Our question is which of 8 crystals that contain niobium has a formation energy of -0.528 eV/atom, allowing a tolerance of 0.040 eV/atom. We calculate the formation energy with r2SCAN in VASP, one candidate after another.

The mean nearest-neighbour distance of each candidate is already known from earlier calculations, and the table below lists it.

```
candidate            mean nearest-neighbour distance (Å)
HfNb7N8 (Cmmm)                                      2.18
Zr2Hf2TaNbN6 (Amm2)                                 2.20
Nb3AlPtMo3 (R3)                                     2.59
TaNbBiAs (Cm)                                       2.67
NbRe3Te4S4 (R3m)                                    2.50
Nb2SbC (P6_3/mmc)                                   2.40
NbMo2N3 (P6_3/mmc)                                  2.19
TiNbSe4 (Pmn2_1)                                    2.53
```

For crystals that contain niobium, earlier results suggest that a larger mean nearest-neighbour distance usually goes together with a higher formation energy. This gives us a useful hint about which candidate to try next.

We begin with Nb3AlPtMo3, whose formation energy comes out as -0.284 eV/atom.

The result is too high. Following our rule, we turn to NbRe3Te4S4, which has a smaller mean nearest-neighbour distance of 2.50 Å, and obtain -0.563 eV/atom.

This crystal therefore meets the target of -0.528 eV/atom within the tolerance, and the search stops after two runs.